Finding which of the crystals that contain aluminium reach a wanted band gap

Among 9 crystals that contain aluminium, a crystal with a band gap of 0.75 eV is sought, with a tolerance of 0.07 eV. Each candidate is calculated in turn, using PBEsol+D3 in SIESTA 5.4.2. The table below lists the volume per atom for each candidate. The values come from earlier calculations.

| candidate | structure | volume per atom (Å³) |
|---|---|---|
| AlIn6Sb7 | R3m | 33.687 |
| InAlN2 | P-4m2 | 12.769 |
| Al2InSb3 | P3m1 | 30.851 |
| Al5InP6 | P31m | 21.205 |
| Al6Sb2As3P | Pmm2 | 24.322 |
| Al3AsP2 | Imm2 | 21.221 |
| AlAgO2 | I-42d | 12.414 |
| GaAl3N4 | P-43m | 10.642 |
| AlInBiAs | Pmm2 | 29.719 |

Earlier results for crystals that contain aluminium point to a relation between volume per atom and band gap. A larger volume per atom mostly comes with a smaller band gap. The search is guided by this relation.

The first candidate, AlIn6Sb7, gives 0.00 eV. Since the result is too low, AlInBiAs is chosen next for its smaller volume per atom of 29.719 Å³. It yields 0.00 eV. Being below the target, this calls for a candidate with a smaller volume per atom. Al6Sb2As3P, at 24.322 Å³, gives 0.80 eV. The result meets the target of 0.75 eV within the tolerance. This crystal is the one sought, and the search ends after three runs.